To settle which biaxial strain in the (010) plane yields a strain normal to the plane of 1.298 % for FeB4 (Pnnm), within 0.100 %, a series of PET-OMAD-S calculations was run in UPET. Because runs can only be performed at -3, -1.5, +1.5 and +3 %, the question comes down to choosing among these settings.

At +1.5 %, the opening run comes out at -0.549 %. So far the result is too low. Physics offers a guide here: a crystal that is stretched in a plane usually gets thinner across it. Following that hint, the next run uses -3 % and yields 1.294 %. That is within the tolerance, so the search ends there, after two runs.